### Tuning the transverse speed of sound of CaF2 (fluorite) by share of Ca replaced by Pb

This memo reports a search for the share of Ca replaced by Pb at which CaF2 (fluorite) has a transverse speed of sound of 2.08 km/s, to within 0.10 km/s. All runs use r2SCAN in VASP 6.6.1. Only the following settings can be checked: 0, 25, 50, 75 and 100 %.

Starting at 25 % yields 2.86 km/s. Too high. With only one point the direction is unclear, so 50 % was tried next, giving 2.37 km/s.

On a linear estimate the target lies at about 65 %. Running at the nearest available setting, 75 %, yields 2.03 km/s. The result meets the target (2.08 km/s) within tolerance. Search complete.